Calculations with PET-MAD-S 1.6+D3(BJ) in UPET 0.3.1 are run on one candidate at a time to find which of 10 crystals of space group C2/c has a volume per atom of 8.10 Å³, within 0.40 Å³.

The table gives the known mean atomic mass for every candidate.

| candidate | mean atomic mass (u) |
|---|---|
| BaTiS4 | 52 |
| AuSbS3 | 83 |
| GeF4 | 30 |
| LaNbO4 | 49 |
| BiAsN2F2 | 58 |
| Ca3In2N4 | 45 |
| LiSbS2 | 48 |
| Al2SiO5 | 20 |
| Ca3Sc2N4 | 30 |
| SiF4 | 21 |

Earlier results suggest that, within crystals of space group C2/c, the volume per atom is mostly larger where the mean atomic mass is higher. This informs the next choice.

A first calculation, for Ca3In2N4, gives 15.50 Å³. The last result is too high, so a crystal with a lower mean atomic mass comes next: Al2SiO5, at 20 u. It gives 8.37 Å³. The search ends with this crystal, which meets the target after two runs.